# Screening point defects in crystals that contain sulfur for a target change in volume per atom

Using r2SCAN+rVV10 in VASP, I calculate the change in volume per atom of 13 point defects in crystals that contain sulfur one at a time until one reaches 0.475 % within 0.100 %.

From earlier calculations I already have the distance to the site's neighbours for every candidate:

```
candidate   crystal structure                      defect  mean distance to neighbours (Å)
HgPbS2                    R3m                    7.14% As                             2.61
Pt2Se3S                  P3m1                    8.33% Br                             2.68
WSnSe2S2                 P3m1   V-doped, cell of 24 atoms                             2.49
W2Te2SeS                 P3m1  Cl-doped, cell of 24 atoms                             2.49
Ge4TeSeS2                  Pm                       25% N                             1.92
VMo3Te6S2                Pmm2                    16.7% Bi                             2.89
GeSb2Te2S2                R3m  Cu-doped, cell of 28 atoms                             3.02
WSeS                    P-6m2   P-doped, cell of 24 atoms                             2.43
ReMo3Se4S4                 Pm                      25% Br                             2.86
HfPtSn2S8                P3m1  Br-doped, cell of 36 atoms                             2.85
TiMoSe2S2                P3m1  As-doped, cell of 24 atoms                             2.53
ZrS2                CdI2 type  Na-doped, cell of 27 atoms                             2.73
TaWS4                   P-3m1  Nb-doped, cell of 36 atoms                             2.46
```

In earlier results for point defects in crystals that contain sulfur, the change in volume per atom was mostly larger when the distance to the site's neighbours was larger. This guides the search.

For As-doped TiMoSe2S2, the first candidate, the change in volume per atom comes out as -0.032 %. Since this falls short, the next candidate should have a larger distance to the site's neighbours. I choose HgPbS2 with 7.14% As, at 2.61 Å, and get 0.303 %. A straight line through the last two results puts the target at a distance to the site's neighbours of about 2.65 Å. Of the candidates left, Pt2Se3S with 8.33% Br comes nearest, with 2.68 Å, and it gives 0.437 %. With this crystal the search is complete after three runs.